The aim is to find, among 10 crystals that contain zinc, one with a band gap of 1.389 eV, within 0.050 eV. Candidates are calculated one by one with rev-vdW-DF2 in VASP 6.6.1. The crystal structures were relaxed beforehand with rVV10. The mean atomic mass is already known for every candidate:

| candidate | structure | mean atomic mass (u) |
|---|---|---|
| ZnGeSn2O4 | P4/nmm | 54.93 |
| ZnGe2SnO4 | Pmm2 | 49.17 |
| ZnAl2P2I2 | R3m | 62.16 |
| ZnIn2P2Cl2 | R3m | 61.12 |
| ZnGeSn2O4 | Pm | 54.93 |
| MgZnSn2O4 | P4/nmm | 48.89 |
| ZnIn2P2Br2 | R3m | 73.83 |
| ZnGe3O4 | Pmm2 | 43.41 |
| ZnSn3O4 | Pmm2 | 60.69 |
| ZnIn2P2I2 | R3m | 87.25 |

Within crystals that contain zinc, earlier results indicate that the band gap is mostly smaller where the mean atomic mass is higher. This guides which candidate comes next. The search starts with ZnGe2SnO4, which gives 1.330 eV. Too low, so the search moves to a lower mean atomic mass and takes MgZnSn2O4 (48.89 u), which yields 1.402 eV. After two runs, MgZnSn2O4 gives 1.402 eV, meeting the target.